## Screening films with (10-10) faces for a target ionisation energy

The question is which of 12 films with (10-10) faces reaches an ionisation energy of 5.601 eV, within 0.050 eV. Each candidate is calculated in turn, with PBE+D3 in CP2K 2026.2. Before these calculations, the structures had been relaxed with PBE. For each candidate, earlier calculations provide the band gap. These values are listed below.

\begin{tabular}{lrrr}
\hline
candidate & crystal structure & film & band gap (eV) \\
\hline
AlN(10-10) & – & 14 Å, Al at the surface & 2.69 \\
Al3Ga3Sb3As2P(10-10) & P31m & 6.3 Å & 0.40 \\
MgTe(10-10) & P6\_3mc & 4.0 Å & 2.72 \\
ZnTe(10-10) & – & 11 Å, Te at the surface & 1.57 \\
AlInS3(10-10) & R-3 & 5.5 Å & 1.72 \\
Zn3Te2S(10-10) & – & 11 Å, S at the surface & 1.23 \\
GaAs(10-10) & wurtzite & 14.1 Å & 0.65 \\
Al4InN5(10-10) & – & 14 Å, In at the surface & 0.75 \\
Zn3Te2O(10-10) & – & 11 Å, O at the surface & 0.58 \\
CdS(10-10) & wurtzite & 10.9 Å & 1.46 \\
MgZnO2(10-10) & R-3m & 3.5 Å & 1.36 \\
ZnS(10-10) & wurtzite & 10.0 Å & 2.23 \\
\hline
\end{tabular}

Guide for the search: in earlier results for films with (10-10) faces, the ionisation energy is mostly higher where the band gap is larger.

Run 1 is for Al3Ga3Sb3As2P(10-10). It gives 4.947 eV. Too low. So the next candidate has a larger band gap. This is CdS(10-10), at 1.46 eV. Result: 5.949 eV. A straight line through the last two results puts the target at a band gap of about 1.09 eV. Of the candidates left, Zn3Te2S(10-10) comes nearest with 1.23 eV, and it gives 5.514 eV. A linear estimate places the target near a band gap of 1.28 eV. The next candidate is MgZnO2(10-10) (1.36 eV), the closest of those remaining, with a result of 5.571 eV. This crystal meets the target. The search is complete.